Finding the biaxial strain in the (0001) plane that gives SrCN2 (R-3m) a chosen volume per atom

The aim is to find the biaxial strain in the (0001) plane for which SrCN2 (R-3m) has a volume per atom of 16.55 Å³, with a tolerance of 0.04 Å³. Each run is a calculation with PBEsol in VASP. Calculations are available only at the following settings: -1.6, -0.8, 0, +0.8 and +1.6 %.

The search begins with a run at 0 %. The result is 16.93 Å³.
At this point the result is too high. It is known that stretching a crystal usually gives it more volume. The search therefore continues with -0.8 %, and the value becomes 16.75 Å³.
A linear estimate from the last two runs puts the target near -1.69 %. We use the closest available setting, -1.6 %, and get 16.57 Å³.
This is within the tolerance, so the search stops here.